Biaxial strain in the (0001) plane as a route to a target minimum direct gap in GaSe (P6_3/mmc)

Which biaxial strain in the (0001) plane gives GaSe (P6_3/mmc) a minimum direct gap of 1.290 eV, within 0.030 eV, is determined here by calculations with r2SCAN+D3(BJ) in GPAW. Runs could be performed at 0, +0.8, +1.6 and +2.4 % and at no other settings.

The first run, at 0 %, gives 1.487 eV. With the first run placed at the extreme end of the range and its result too high, the search could only move in one direction. +1.6 % was therefore tried next, giving 1.089 eV. By a linear estimate from the last two runs, the target lies at about +0.79 %. At +0.8 %, the nearest setting available, the value is 1.285 eV. Since this is within the tolerance of the target value, the search was complete after three runs.